Matching a required elastic constant C13 within a set of crystals of space group I4/mmm

Calculations with r2SCAN in the unnamed code were run on one candidate at a time to find which of 9 crystals of space group I4/mmm had an elastic constant C13 of 127 GPa, within 6 GPa.

Values of formation energy for each candidate, taken from earlier calculations, were as follows.

| candidate | formation energy (eV/atom) |
|---|---|
| Ba8Sb4H2O | -1.4182 |
| Ta2CuIr | -0.2333 |
| Cd3Br4F2 | -1.4519 |
| TaNb2 | -0.0027 |
| ZrCo2Si2 | -0.7606 |
| Zr3HfN4 | -1.9303 |
| TiW2 | -0.0343 |
| Zr2HfCN2 | -1.7083 |
| Ti2MoCN2 | -1.2450 |

Earlier results for crystals of space group I4/mmm showed that those with a higher formation energy mostly had a higher elastic constant C13. This guided the choice of candidates.

The first candidate was Ta2CuIr, with an elastic constant C13 of 195 GPa. The value was too high. The search moved to a lower formation energy with Ti2MoCN2 (-1.2450 eV/atom), which gave 130 GPa. Its result lay close enough to the target of 127 GPa, so this was the crystal that was looked for.